### Finding the biaxial strain in the (0001) plane that gives KNbO3 (R3m) the minimum direct gap we want

So, for KNbO3 (R3m): which biaxial strain in the (0001) plane brings its minimum direct gap to 3.45 eV, to within 0.01 eV? We'll work it out with LDA, using FLEUR. All structures had already been relaxed with PBE before these calculations. The runs are limited to -1, 0, +1 and +2 %, with nothing in between.

The first run, at +2 %, gives 3.60 eV. Here the first run already used the outermost setting and landed too high. With only one side left to try, we take +1 %, and the result is 3.52 eV.

A straight line through the last two runs hits the target at about +0.1 %. The nearest setting we can use is 0 %, which gives 3.44 eV. That's within the tolerance of the target, so we can stop here.